## Selecting one of the crystals that contain silicon by its entropy at 298 K

r2SCAN calculations in VASP are run on 10 crystals that contain silicon, one at a time, until one shows an entropy at 298 K of 20.8 J/(K·mol of atoms) within 0.7 J/(K·mol of atoms). Known volumes per atom from earlier calculations, one per candidate:

\begin{tabular}{lr}
\hline
candidate & volume per atom (Å³) \\
\hline
SiO2 (I-42d) & 15.032 \\
NiSi2 (fluorite) & 12.989 \\
MgSiAsP (I2\_12\_12\_1) & 22.017 \\
Si3Ge (Fmm2) & 21.848 \\
Si3Pb (Fmm2) & 25.696 \\
SiC (P6\_3mc) & 10.318 \\
Cu2HgSiSe4 (I-42m) & 22.553 \\
CaSi2 (P4\_332) & 21.402 \\
Si2GeSnO8 (Cmmm) & 9.211 \\
NiPt3Si8 (Pm-3m) & 15.261 \\
\hline
\end{tabular}

The choice follows a trend from earlier results for crystals that contain silicon: where the volume per atom is larger, the entropy at 298 K is mostly higher as well.

For Si3Ge, the first candidate, the calculated entropy at 298 K is 22.3 J/(K·mol of atoms). To bring the value down, the next choice has a smaller volume per atom: CaSi2, with 21.402 Å³, giving 27.9 J/(K·mol of atoms). CaSi2 goes against the rule of thumb, since its result lies further from the target. The volume per atom alone does not decide the outcome. To bring the value down, the next choice has a smaller volume per atom: NiPt3Si8, with 15.261 Å³, giving 25.9 J/(K·mol of atoms). Since the value exceeds the target, we pick NiSi2, with a smaller volume per atom of 12.989 Å³. Its result is 20.9 J/(K·mol of atoms). With this result, the crystal fits the target of 20.8 J/(K·mol of atoms), and no further candidates are needed. The search took four runs.